**A crystal with a target change in volume per atom among point defects in crystals that contain tungsten**

The question is which of 11 point defects in crystals that contain tungsten has a change in volume per atom of -0.332 %, within 0.040 %. The change in volume per atom is calculated with rVV10 in the unnamed plane-wave code, one candidate at a time. Below is the distance to the site's neighbours of each candidate, taken from earlier calculations.

| candidate | crystal structure | defect | mean distance to neighbours (Å) |
|---|---|---|---|
| WMoTe3S | P3m1 | Sc-doped, cell of 24 atoms | 2.853 |
| WMoSn2S8 | Pmm2 | Sb-doped, cell of 24 atoms | 2.748 |
| WMoTe2Se2 | P3m1 | S-doped, cell of 36 atoms | 2.456 |
| TaW3Te4Se4 | P3m1 | Sb-doped, cell of 36 atoms | 2.804 |
| WTeSe | P6_3mc | As-doped, cell of 24 atoms | 2.563 |
| WMoTe2S2 | P3m1 | V-doped, cell of 24 atoms | 2.565 |
| ReW3SeS7 | P3m1 | F-doped, cell of 36 atoms | 2.332 |
| WMo3Te7Se | P3m1 | Cr-doped, cell of 48 atoms | 2.688 |
| ZrWTe2S2 | P-6m2 | Sb-doped, cell of 24 atoms | 2.815 |
| W4Te3Se5 | Pm | Fe-doped, cell of 24 atoms | 2.575 |
| WMoSe4 | P-6m2 | As-doped, cell of 24 atoms | 2.581 |

The choice of candidates rests on earlier results for point defects in crystals that contain tungsten: those with a larger distance to the site's neighbours mostly have a larger change in volume per atom.

V-doped WMoTe2S2 comes first. The calculation gives -0.453 %. Since the value is too low, the next choice is As-doped WMoSe4, whose distance to the site's neighbours is larger at 2.581 Å. The result is -0.513 %. Against the rule of thumb, As-doped WMoSe4 moved the value away from the target. The distance to the site's neighbours evidently does not decide alone. I continued from there. Since the value is too low, the next choice is Cr-doped WMo3Te7Se, whose distance to the site's neighbours is larger at 2.688 Å. The result is -0.303 %. So this crystal is the one that was wanted, and no further candidates need to be checked.